At which biaxial strain in the (001) plane does the volume per atom of Ge3Sn5 (P-43m) come to 29.7 Å³, within 0.1 Å³? We find out with PBEsol in VASP. The runs exist for -2.4, -1.2, 0, +1.2 and +2.4 %, and for no other settings.

We begin with 0 %. This gives 30.1 Å³.
Physics points the way here: stretching a crystal usually gives it more volume. With the value too high, we pick -2.4 %. The result is 29.3 Å³.
A straight line through the last two runs reaches the target at about -1.2 %. The nearest available setting is -1.2 %. It gives 29.7 Å³.
This is close enough. We end the search here.

For reference, the table collects all runs in order.

| strain (%) | volume per atom (Å³) |
|---|---|
| 0 | 30.1 |
| -2.4 | 29.3 |
| -1.2 | 29.7 |